# How the thickness of a film with (11-20) faces sets the minimum direct gap of AlGaPN (P3m1)

Our aim is a minimum direct gap of 0.848 eV for AlGaPN (P3m1), within 0.040 eV, by choosing the thickness of a film with (11-20) faces. We find the right setting through rSCAN calculations done with VASP 6.6.1. The crystal structures were not relaxed with the same method. That step had already been done with PBE. Keep in mind that runs are possible at 5.3, 7.1, 8.9 and 10.6 Å and at no other settings.

The first run, at 7.1 Å, gives 1.352 eV. That lies above the target. To see which direction helps, we add a run at 5.3 Å, and obtain 1.468 eV.

The direction was wrong, so we go to the other side, to 10.6 Å. There the value is 0.670 eV. With the target between the results at 7.1 Å and 10.6 Å, the next setting is 8.9 Å, which lies between them. There the value is 0.846 eV. Since this falls within the tolerance, the search ends after four runs.